Using PBEsol in VASP, we look for the biaxial strain in the (0001) plane at which the density of NaCNO (R3m) equals 1.87 g/cm³ to within 0.01 g/cm³. Keep in mind that calculations are available only at -2.4, -1.2, 0, +1.2 and +2.4 %, so the answer has to be one of these settings.

A first run at 0 % gives 1.90 g/cm³.
So far the result is too high. Recall that stretching a crystal usually lowers its density. Following that, we try +2.4 % next and obtain 1.83 g/cm³.
A straight line through the last two runs reaches the target at about +1.0 %. The nearest available setting is +1.2 %, which gives 1.87 g/cm³.
The result lies within the tolerance, and we are done.